Which of 10 crystals that contain oxygen has a volume per atom of 15.2 Å³, within 0.2 Å³? The volume per atom is calculated with MACE-MPA-0 in MACE 0.3.16, one candidate at a time. For every candidate, the mean atomic mass is known in advance, as the table shows.

```
candidate           mean atomic mass (u)
ZrGeO4 (R-3m)                       38.0
Ba2NbBiO6 (P4/mmm)                  67.3
RuBiO3 (R3c)                        71.6
BaSrHfPbO6 (F-43m)                  70.7
ZrTi2NbO8 (I-4m2)                   34.0
Ba3Nb2SnO9 (P-3m1)                  57.4
La3Al2RuO9 (Cmmm)                   47.7
BaSrO4 (Cmmm)                       48.2
La3ScO6 (Cm)                        55.8
Lu2TiNbO7 (Cm)                      54.8
```

Earlier results for crystals that contain oxygen show that those with a higher mean atomic mass mostly have a larger volume per atom, which helps guide the choice.

1. First up is ZrGeO4, which gives 10.4 Å³.
2. Too low, so the next pick has a higher mean atomic mass. That is BaSrHfPbO6, at 70.7 u, and it comes out at 15.2 Å³.

This crystal fits the target, and the search ends here.